At which biaxial strain in the (0001) plane does the density of MgZnGe2O6 (R3) equal 5.380 g/cm³, within 0.010 g/cm³? The question is answered by MACE-MPA-0 calculations in MACE 0.3.16. Calculations can be carried out only at the following settings: -2, -1, 0, +1 and +2 %.

At +1 %, the first run yields 5.309 g/cm³. At this stage the result was too low. It is known that stretching a crystal usually lowers its density. Accordingly, the search moved to 0 %, where the calculated value was 5.383 g/cm³. As this is within the tolerance of the target value, no further runs were made. The search required two runs.